# Which of the crystals that contain oxygen has the Young's modulus I am after

Using MACE-MPA-0+D3(BJ) in MACE, I compute the Young's modulus of one candidate after another among 9 crystals that contain oxygen until one is at 188.74 GPa to within 5.00 GPa. Listing the volume per atom of each candidate, taken from calculations done before:

```
candidate           volume per atom (Å³)
ZrHfO4 (I-4m2)                     14.43
Ta2Zn2O7 (Fd-3m)                   12.31
YGaO3 (P3m1)                       12.56
Zr4BiSb3O14 (R-3m)                 13.83
CdBiBrO2 (P2_1/m)                  20.07
MgAl4CdO8 (F-43m)                  10.08
SrMnSeO6 (P312)                    12.83
Ba2TaAlO6 (Fm-3m)                  12.79
YAlO3 (R32)                        11.51
```

Among crystals that contain oxygen, a larger volume per atom has mostly gone with a lower Young's modulus in earlier results, so I let that guide the choice.

First run: YGaO3, with a Young's modulus of 92.17 GPa.

To bring the value up I chose MgAl4CdO8, whose volume per atom of 10.08 Å³ is smaller. Its result is 198.16 GPa.

To bring the value down I chose YAlO3, whose volume per atom of 11.51 Å³ is larger. Its result is 205.76 GPa.

I expected YAlO3 to come closer, but it moved away. The volume per atom does not tell the whole story. To bring the value down I chose Ta2Zn2O7, whose volume per atom of 12.31 Å³ is larger. Its result is 188.75 GPa.

That matches 188.74 GPa within tolerance, so I have my crystal.